Here the search runs over crystals, not settings: 8 crystals of space group P-6m2, each calculated in turn with r2SCAN in the unnamed code, until one has a shear modulus of 69.4 GPa within 7.0 GPa. Each candidate's mean nearest-neighbour distance is known from earlier calculations and is shown below.

| candidate | mean nearest-neighbour distance (Å) |
|---|---|
| RbGe2AsBr2 | 3.00 |
| HfNb2VN4 | 2.17 |
| MgBe3 | 2.35 |
| Nb2WCN2 | 2.19 |
| RbSn2AsBr2 | 3.15 |
| Zr2HfNbN4 | 2.25 |
| LiIn2TlC2 | 2.24 |
| RbPb2AsBr2 | 3.20 |

Earlier results for crystals of space group P-6m2 show that those with a larger mean nearest-neighbour distance mostly have a lower shear modulus. We use this to guide the choice.

The first candidate is Zr2HfNbN4, with a shear modulus of 161.7 GPa. To come down, we choose RbGe2AsBr2, whose mean nearest-neighbour distance is larger, at 3.00 Å. Its result is 14.9 GPa. Since the value is too low, the next candidate has a smaller mean nearest-neighbour distance: MgBe3 with 2.35 Å, giving 74.0 GPa. That matches 69.4 GPa closely enough, and we have found our crystal.